# Dependence of the mean nearest-neighbour distance of ZnHgS2 (P3m1) on pressure

Calculations with SevenNet-l3i5+D3(BJ) in SevenNet 0.13.0 were used to establish at which pressure the mean nearest-neighbour distance of ZnHgS2 (P3m1) comes to 2.339 Å, with a tolerance of 0.004 Å. The runs are restricted to the settings 0, 2, 4, 6 and 8 GPa.

Starting at 0 GPa gave 2.414 Å. Because pressure usually brings the atoms closer together, a result that is too high indicates on which side the next setting lies. 2 GPa was therefore run, giving 2.391 Å. From a straight line through the last two points, the target is expected at approximately 6.5 GPa, so the nearest available setting, 6 GPa, was used next, giving 2.353 Å. Joining the last two results by a straight line puts the target at roughly 7.5 GPa. At 8 GPa, the nearest available setting, the result was 2.337 Å. This is within the tolerance of the target, and the search was ended after four runs.